**Searching among crystals that contain scandium for a chosen effective electron mass**

The search covers 8 crystals that contain scandium. The target is an effective electron mass of 0.30 mₑ with a tolerance of 0.03 mₑ, and each candidate is calculated singly with PBEsol in Quantum ESPRESSO 7.5.

The band gap of every candidate is known from earlier calculations. The following table collects these values.

| candidate | structure | band gap (eV) |
|---|---|---|
| Sc5Al3N8 | R-3m | 0.4 |
| YScN2 | P-4m2 | 1.7 |
| ScCuS2 | P3m1 | 0.8 |
| ScTaO4 | Pc | 3.0 |
| Sc2AlGaN4 | R3m | 0.7 |
| ScAlAs2 | P3m1 | 1.5 |
| Sc4InN5 | Immm | 0.5 |
| CuScO2 | P6_3/mmc | 2.3 |

In crystals that contain scandium, the effective electron mass has mostly increased with the band gap in earlier results. The search relies on this tendency when choosing candidates.

1. For the first candidate, CuScO2, the effective electron mass is 0.99 mₑ.
2. The result is above the target. Moving to a smaller band gap leads to Sc5Al3N8, whose band gap is 0.4 eV. The calculation gives 0.32 mₑ.

With this result the sought crystal is found. The search is complete.